We search 11 crystals that contain nitrogen for one with a density of 4.6 g/cm³, give or take 0.3 g/cm³, running PBE in CP2K 2026.2 for one candidate at a time.

The mean atomic mass is already known for every candidate:

| candidate | structure | mean atomic mass (u) |
|---|---|---|
| YSc4N5 | I4/mmm | 34 |
| Si2N2O | Imm2 | 20 |
| NbMoN2 | P-6m2 | 54 |
| Sc5GaN6 | Cm | 32 |
| Ti2SeN2 | Cmc2_1 | 41 |
| Sc2AlN3 | I4/mmm | 26 |
| TaNbCN | P-6 | 75 |
| NbAlN2 | P-3m1 | 37 |
| VInAsN | P3m1 | 64 |
| ZrHfN2 | C2/m | 74 |
| Al2In2Sb2PN | P3m1 | 72 |

For crystals that contain nitrogen, earlier results link a higher mean atomic mass to a higher density in most cases. That guides which candidate comes next.

Starting candidate ZrHfN2. Result: 10.4 g/cm³. The result lies above the target. Next is Sc5GaN6, whose mean atomic mass is lower (32 u), and it yields 3.9 g/cm³. Linear estimate: a mean atomic mass of about 37 u. Nearest remaining candidate: NbAlN2 (37 u). Result: 6.2 g/cm³. The linear estimate from the last two results points to a mean atomic mass near 34 u. The closest remaining candidate is YSc4N5, at 34 u. Result: 4.6 g/cm³. That settles it. This crystal is the one sought, found after four runs.